Target for this search: a density of 12.089 g/cm³ for TaMoN2 (P3m1), within 0.006 g/cm³, set by choosing the strain along [0001] under uniaxial stress. The runs are done with r2SCAN in VASP. At present, the calculations can be carried out at -1, -0.5, 0, +0.5 and +1 % only.

A first run at 0 % comes out at 12.143 g/cm³.

So far the result is too high. It is known that stretching a crystal usually lowers its density. Following this, the search moves to +1 % and obtains 12.086 g/cm³.

Being within the tolerance, this result concludes the search.

For exactly 12.089 g/cm³, the interpolated setting is about +0.947 %.